The task: among 11 crystals that contain zinc, find one whose elastic constant C33 is 112.8 GPa, within 6.0 GPa. We run PBE in SIESTA for one crystal at a time. We already know the formation energy of each candidate from earlier calculations:

```
candidate   structure  formation energy (eV/atom)
ZnTe         wurtzite                     -0.3172
ZnPbTeSe         P3m1                     -0.3536
ScZnInO4          R3m                     -2.1572
Zn3Te2Se       P6_3mc                     -0.4394
ZnAgPt2        P4/mmm                     -0.2941
MgZnNF           P3m1                     -1.1323
SrZnO2         P4/mmm                     -1.9027
Ca4Li2ZnCd       R-3m                     -0.1456
ZnCuSe2           R3m                     -0.2905
ZnSnO2            R3m                     -1.1991
ZnCd2          I4/mmm                      0.0807
```

To choose, we use what earlier results show for crystals that contain zinc. Those with a higher formation energy mostly have a lower elastic constant C33.

Our first calculation is for ZnPbTeSe. It gives 48.7 GPa. That is too low. So next we pick a crystal with a lower formation energy: ZnSnO2, at -1.1991 eV/atom. It gives 116.9 GPa. So the search ends here, after two runs. This is the crystal we wanted.